The question here is which thickness of a film with (110) faces brings the electron affinity of BN (zinc blende) to 4.284 eV, within 0.001 eV. We answer it with PBEsol calculations in Quantum ESPRESSO. Only 5.1, 7.6, 10.2 and 12.7 Å are available as settings for the runs.

To begin with, a run at 7.6 Å gives 4.257 eV. It is too low so far, but one run alone cannot tell us which way to move. A second run at 5.1 Å gives 4.067 eV. The result moved away from the target, so we turn around and try 12.7 Å, which gives 4.284 eV. That is within the tolerance, so the search ends here after three runs.

For reference, here are all the runs, in the order they were carried out.

| thickness (Å) | electron affinity (eV) |
|---|---|
| 7.6 | 4.257 |
| 5.1 | 4.067 |
| 12.7 | 4.284 |